The volume per atom of Zr2VN3 (I4/mmm) is to be brought to 11.16 Å³, within 0.03 Å³, by choosing the biaxial strain in the (001) plane. Each run is a PBEsol calculation in VASP 6.6.1. Only -1, 0, +1 and +2 % may be used as settings for the runs.

We start at 0 % and obtain 10.97 Å³.

At present the value is too low. It is known that stretching a crystal usually gives it more volume, so the search moves to +1 %. This gives 11.15 Å³. That lies within the tolerance, and the search is complete after two runs.